Using PBEsol in VASP, we look for the share of Si replaced by Al at which CoSiGe (P4/nmm) has a density of 6.53 g/cm³, give or take 0.02 g/cm³. Runs are limited to 0, 25, 50, 75 and 100 %, and no other setting can be chosen.

The search begins with a run at 50 %, which gives 6.34 g/cm³.

The result lies below the target. A second run at 75 % is needed to find the direction, and it gives 6.19 g/cm³.

A straight line through the last two runs reaches the target at about 18 %. The nearest setting available is 25 %, which gives 6.45 g/cm³.

The linear estimate from the last two runs is about 10 %, so the next run is at 0 %, the nearest available setting. It gives 6.54 g/cm³.

The result is within the tolerance, which ends the search.